This search covers 11 crystals of space group P4/mmm. The target is a density of 5.37 g/cm³, within 0.40 g/cm³, calculated with PET-OMat-S in UPET 0.3.1 for one candidate at a time.

Known values of the mean atomic mass for the candidates are as follows.

```
candidate   mean atomic mass (u)
SrCoSeO2                    51.5
Ti4Co4NiRu                  58.7
Al2CuIr                     77.4
Co2IrRu                    102.8
Ca2TiCrO6                   27.6
TaVRu2                     108.5
AlInCo6N2                   52.3
Zn3SnS4                     55.4
VGaCo2                      59.6
Ba2NbSnO6                   58.2
PtRhIr2                    170.6
```

Within crystals of space group P4/mmm, earlier data show that crystals with a higher mean atomic mass mostly also have a higher density. This is used to direct the search. The first candidate is Ca2TiCrO6, whose density comes out as 4.01 g/cm³. Since the result is too low, AlInCo6N2 is chosen next for its higher mean atomic mass of 52.3 u. The result is 8.00 g/cm³. From a straight line through the last two points, a mean atomic mass of about 36.0 u is expected to meet the target. SrCoSeO2 comes closest at 51.5 u and gives 5.23 g/cm³. This matches the target of 5.37 g/cm³ within the tolerance, so the search is complete.